## Mean nearest-neighbour distance of Ti2AlCuO6 (R3) as a function of biaxial strain in the (0001) plane

The question is: what biaxial strain in the (0001) plane brings the mean nearest-neighbour distance of Ti2AlCuO6 (R3) to 1.893 Å, to within 0.001 Å? The calculations use PBEsol in VASP. Only the following settings can be used in a run: -2.25, -1.5, -0.75 and 0 %.

Run 1 is at -2.25 % and gives 1.883 Å. At this point the result is too low. It is known that stretching a crystal usually moves its atoms apart. Applying this, the next setting is -0.75 %, and the run gives 1.894 Å. The value is close enough to the target of 1.893 Å, so no further run is needed.